To find the biaxial strain in the (0001) plane that gives MgZn (WC type) a density of 4.227 g/cm³ (within 0.007 g/cm³), I ran a series of PBEsol calculations in SIESTA. Of all the settings one might want, only -0.75, 0, +0.75 and +1.5 % can actually be computed.

At 0 % the result is 4.271 g/cm³. Here it helps to recall that stretching a crystal usually lowers its density. The value is currently too high, so the next run uses +1.5 % and gives 4.185 g/cm³. Fitting a straight line to the last two runs gives roughly +0.77 %. Taking the nearest available setting, +0.75 %, the result is 4.227 g/cm³. This result is close enough to 4.227 g/cm³, and the search ends after three runs.